Calculations with PBEsol in Quantum ESPRESSO serve to find the biaxial strain in the (001) plane at which the elastic constant C12 of PbTiO3 (P4mm) equals 93.8 GPa within 1.0 GPa. Calculations are available only at 0, +0.8, +1.6 and +2.4 %.

The first run, at +0.8 %, gives 100.6 GPa.

This is too high, and a single run does not show which way to go, so a second run is made at +2.4 %. It gives 91.2 GPa.

A linear estimate from the last two runs puts the target near +1.96 %. The closest setting available is +1.6 %, which gives 96.7 GPa.

Between the neighbouring settings +1.6 % and +2.4 % the value passes through the target of 93.8 GPa, but neither result is within the tolerance. Of the two, +2.4 % comes closest, with 91.2 GPa. Interpolating linearly, the target would be reached near +2.02 %.